### Dependence of the mean nearest-neighbour distance of SiGe2Sn (Cm) on strain along [100] under uniaxial stress

This section locates, by PBE calculations in the unnamed code, the strain along [100] under uniaxial stress for which the mean nearest-neighbour distance of SiGe2Sn (Cm) equals 2.5107 Å within 0.0020 Å. Calculations are available only at -3, -1.5, 0, +1.5 and +3 %.

Starting at 0 %, we obtain 2.5053 Å. It is known that stretching a crystal usually moves its atoms apart. As the result was too low, the search moved to +3 % and obtained 2.5253 Å. A straight line through the last two runs reaches the target at about +0.8 %. The nearest available setting, +1.5 %, gives 2.5172 Å. The search ends unsuccessfully: 0 % and +1.5 % are neighbours whose results enclose 2.5107 Å, yet both miss the tolerance. Interpolating linearly gives about +0.7 %. Of the two, 0 % is closer, at 2.5053 Å.